### Tuning the change in volume per atom of TaPb2BiO6 (P4/mmm) by pressure

Goal: find the pressure at which TaPb2BiO6 (P4/mmm) has a change in volume per atom of -3.0 %, within 0.2 %. We use r2SCAN calculations in VASP. Values are available at 2, 4, 6 and 8 GPa. Other settings have no entries.

At 8 GPa, the first run gives -5.4 %. The first result, from an end setting, was too low. Settings on one side are all that is left. We try 4 GPa next. The result is -2.9 %. This is close enough to -3.0 %. The search is complete.